Among 11 films with (0001) faces, which one comes to a surface energy of 1.6 J/m², within 0.1 J/m²? To find out, WC calculations are run in SIESTA, one crystal at a time. Here are the mean nearest-neighbour distances of all candidates, taken from earlier calculations.

| candidate | crystal structure | film | mean nearest-neighbour distance (Å) |
|---|---|---|---|
| Si3N4(0001) | P6_3/m | 5.8 Å | 1.6745 |
| In2O3(0001) | R-3c | 4.9 Å | 2.0523 |
| Ti2O3(0001) | R-3c | 6.9 Å | 1.9144 |
| Ag3Sn(0001) | P6_3/mmc | 9.5 Å | 2.9322 |
| Fe3Ni2(0001) | R-3m | 8.1 Å | 2.3225 |
| GeO2(0001) | P3_121 | 5.6 Å | 1.7241 |
| Ga2Se3(0001) | R-3c | 8.8 Å | 2.5801 |
| Rh2O3(0001) | R-3c | 9.4 Å | 1.9734 |
| Pb(0001) | hcp | 14.6 Å | 3.4320 |
| Li3Ag(0001) | P6_3/mmc | 7.0 Å | 2.7529 |
| CoNi2(0001) | P-3m1 | 12.0 Å | 2.4248 |

For films with (0001) faces, earlier results suggest that mean nearest-neighbour distance and surface energy move in opposite directions: a larger mean nearest-neighbour distance usually means a lower surface energy. This is how the candidates are chosen. The search begins with Ga2Se3(0001), whose surface energy is 0.0 J/m². The value falls short, so the next choice is Si3N4(0001), with a smaller mean nearest-neighbour distance of 1.6745 Å. It comes out at 2.9 J/m². A straight line through the last two results puts the target at a mean nearest-neighbour distance of about 2.0805 Å. Of the crystals left, In2O3(0001) comes nearest, at 2.0523 Å, and gives 1.3 J/m². Through the last two results a straight line suggests a mean nearest-neighbour distance near 1.9815 Å. Rh2O3(0001), at 1.9734 Å, is the nearest of the remaining candidates and gives 1.6 J/m². This crystal is the one that was looked for, so the search stops here.